Goal: among 16 point defects in crystals that contain nitrogen, one with a defect formation energy of −1.976 eV, within 0.300 eV. Candidates run one by one with PBE in VASP 6.6.1.

Earlier calculations give the outward shift of the neighbours of each candidate:

| candidate | crystal structure | defect | mean outward shift of neighbours (Å) |
|---|---|---|---|
| TaRuN | P4/nmm | Ta-on-Ru antisite, cell of 24 atoms | −0.1 |
| Nb3Mo5N8 | Pmm2 | N vacancy (site 1 of 4), cell of 31 atoms | 0.0 |
| Al2GaN3 | Cm | Ga vacancy (site 2 of 2), cell of 35 atoms | 0.2 |
| Sc4GaInN6 | C2/m | Sc vacancy (site 2 of 2), cell of 23 atoms | 0.1 |
| Si5GeN8 | I-4 | Ge-on-Si antisite (site 1 of 2), cell of 28 atoms | 0.1 |
| GaAl3N4 | R-3m | Ga vacancy, cell of 31 atoms | 0.1 |
| YSc2InN4 | P4mm | N vacancy (next to 1 In, 1 Sc and 4 Y), cell of 31 atoms | 0.0 |
| Hf4Al2CN | P-3m1 | C-on-N antisite, cell of 32 atoms | 0.0 |
| YScAlN3 | C2/m | Sc vacancy (site 1 of 2), cell of 35 atoms | 0.2 |
| Si4GeSnN8 | Pm | N vacancy (site 7 of 8), cell of 27 atoms | 0.0 |
| Al3GaB2N6 | Cm | Al vacancy (site 2 of 3), cell of 35 atoms | 0.1 |
| Al6As3PN2 | P31m | Al-on-As antisite, cell of 36 atoms | 0.0 |
| Ga3AlN4 | Cm | Al vacancy (site 1 of 2), cell of 31 atoms | 0.3 |
| ScAlN2 | C2/m | Al-on-Sc antisite, +1% biaxial strain in the (11-20) plane, cell of 36 atoms | −0.1 |
| WMoN2 | P3m1 | N vacancy (site 3 of 4), cell of 31 atoms | 0.0 |
| Si3Ge3N8 | P-6 | N-on-Si antisite, cell of 28 atoms | 0.0 |

Earlier results for point defects in crystals that contain nitrogen show that those with a larger outward shift of the neighbours mostly have a higher defect formation energy. This guides the choice.

The Ga vacancy in GaAl3N4 first: 4.728 eV. To bring the result down, the Ta-on-Ru antisite in TaRuN was tried, having a smaller outward shift of the neighbours of −0.1 Å. It gives −1.767 eV. This crystal meets the target of −1.976 eV within tolerance. Search ends.